Exercise: at which share of P replaced by As does the lattice parameter b of TaNbP2 (Cm) reach 3.3805 Å, within 0.0060 Å? Calculations with r2SCAN in GPAW 26.7.0 answer this. The search is restricted to 0, 16.7, 50, 83.3 and 100 %, since no other settings can be run.

Run 1, at 0 %, gives 3.3280 Å. An end setting was used first and its value is too low. Only one side is left to search, and 50 % comes next, with 3.3778 Å. The result meets the target 3.3805 Å within the tolerance, so no further run is needed.